Using Quantum ESPRESSO 7.5 with PBE, I looked for the strain along [11-20] under uniaxial stress at which the transverse strain of CdHgSeS (P3m1) came to -0.54 %, allowing a deviation of 0.05 %. Runs were possible at -1.5, -0.75, +0.75 and +1.5 % and at no other settings.

Starting at +0.75 %, I got -0.27 %. Since a crystal that is stretched in one direction usually shrinks across it and the current value was too high, the next run went to +1.5 %. That run gave -0.54 %. That was within the tolerance of the target, so the search stopped there.